The question addressed is at which biaxial strain in the (0001) plane the volume per atom of LaCrGe3 (P6_3/mmc) comes to 17.580 Å³, within 0.040 Å³. It is answered with PBEsol calculations in VASP. Runs are restricted to -3, -2, -1 and 0 %.

The search is started at 0 %, where 18.366 Å³ is obtained. The value obtained so far is too high. Since stretching a crystal usually gives it more volume, -2 % was run next, and 17.833 Å³ was obtained. A linear estimate from the last two runs places the target at about -2.9 %. The run is made at -3 %, the nearest available setting, and gives 17.572 Å³. With this, 17.580 Å³ is reached within the tolerance, and no further setting is tried.